How the biaxial strain in the (001) plane sets the minimum direct gap of HfCl4 (P2/c)

Our aim is a minimum direct gap of 5.410 eV for HfCl4 (P2/c), within 0.005 eV, by choosing the biaxial strain in the (001) plane. We find the right setting through HSE06@PBE calculations done with GPAW 26.7.0. Before these calculations, the structures were relaxed with a different method, rev-vdW-DF2. Calculations can be run only at the settings -2, -1, 0, +1 and +2 %.

A first run at 0 % gives a value of 5.437 eV. The value is above the target. With only one run we cannot yet tell the direction, so we try +1 % next, which gives 5.460 eV. If we draw a straight line through the last two results, it meets the target near −1.2 %. We therefore run at −1 %, the closest available setting, and obtain 5.409 eV. This value is close enough to the target, so the search is finished.